For ZrP2S6 (P4_2/m), we look for the share of P replaced by As at which the Poisson's ratio equals 0.269 within 0.001. Each run uses PBE in the unnamed plane-wave code. Our calculations admit no settings other than 25, 50, 75 and 100 %.

The first run, at 25 %, gives 0.263.

With the first run at the outermost setting and its value too low, all remaining settings lie on a single side. The calculation therefore continues with 50 %, which yields 0.269. With this value inside the tolerance, the search stops. It takes two runs in all.